## Search among crystals of space group C2/m for a target formation energy

Among 8 crystals of space group C2/m, which one has a formation energy of −0.80 eV/atom, within 0.06 eV/atom? PET-MAD-S 1.6 calculations in UPET 0.3.1 are run for one candidate at a time.

For every candidate, the mean atomic mass is already known. It is listed below.

| candidate | mean atomic mass (u) |
|---|---|
| Ca4ScNbSe8 | 66 |
| Sn2Te5 | 125 |
| Zr2Hf3N5 | 79 |
| Sc4GaN5 | 32 |
| Ti2Ag5F13 | 44 |
| ZrTa5C6 | 89 |
| ZrTa6C7 | 90 |
| CaCu2Sn2 | 81 |

The choice follows a trend seen in earlier results for crystals of space group C2/m. There, a higher mean atomic mass mostly means a higher formation energy.

Starting with Sn2Te5 gives a formation energy of −0.10 eV/atom. Above the target. A lower mean atomic mass is needed, so ZrTa6C7 comes next, with 90 u. Its result is −0.79 eV/atom. This is the one that was looked for, with the target of −0.80 eV/atom met.